Calculations with PBE in Quantum ESPRESSO are used to determine the pressure at which AlIn2N3 (P-3m1) has a lattice parameter c of 7.8330 Å, to within 0.0050 Å. Calculations are available only at the following settings: 0, 2, 4 and 8 GPa.

The search opens with a run at 0 GPa, which gives 7.8834 Å. The current value is too high, and the physics offers a clear guide here: pressure usually shortens the lattice parameters. Following this, the search turns to 2 GPa, where the value is 7.8564 Å. From a linear estimate based on the last two runs, the target should lie near 3.7 GPa. A run at the nearest available setting, 4 GPa, gives 7.8308 Å. That result is close enough to the target, so no further runs are needed. In total the search took three runs.

All runs mentioned in this section appear in the table below, listed chronologically.

| pressure (GPa) | c (Å) |
|---|---|
| 0 | 7.8834 |
| 2 | 7.8564 |
| 4 | 7.8308 |